For TaRuPb2O6 (P4/mmm), the pressure is to be found at which the lattice parameter a equals 3.9616 Å within 0.0040 Å. To this end, a series of calculations is performed in VASP 6.6.1 with TPSS. Runs were possible at 0, 5, 10 and 15 GPa only, and the discussion below is confined to these settings.

The search begins at 0 GPa, where the result is 4.0218 Å.

At 10 GPa, the calculation gives 3.9608 Å. This setting was selected because the preceding value was too high and because pressure usually shortens the lattice parameters.

With this result, the target of 3.9616 Å is met within the tolerance, and the search concludes after two runs.